### A worked search: matching a target Debye temperature among crystals of space group Cm that contain phosphorus

Which of 9 crystals of space group Cm that contain phosphorus has a Debye temperature of 511 K, within 10 K? We calculate the Debye temperature with PBEsol in the unnamed plane-wave code, one candidate at a time.

Here is the volume per atom for each candidate, as found in earlier calculations.

```
candidate    volume per atom (Å³)
In4SbP3                      27.5
In7AsP6                      25.8
W2PN3                        10.9
Al7AsP6                      20.8
In4SbAsP2                    28.2
W2P3N                        14.3
AlB2SbAsP                    17.3
Al3Ga5As4P4                  21.5
Ga5BP6                       18.4
```

Earlier results tell us something helpful about crystals of space group Cm that contain phosphorus: those with a larger volume per atom mostly have a lower Debye temperature. We let this guide the search.

Our first calculation is for Ga5BP6, with a result of 483 K.

We are below the target, so we go to AlB2SbAsP, whose volume per atom of 17.3 Å³ is smaller. This gives 508 K.

This crystal matches the target closely enough, and the search is complete.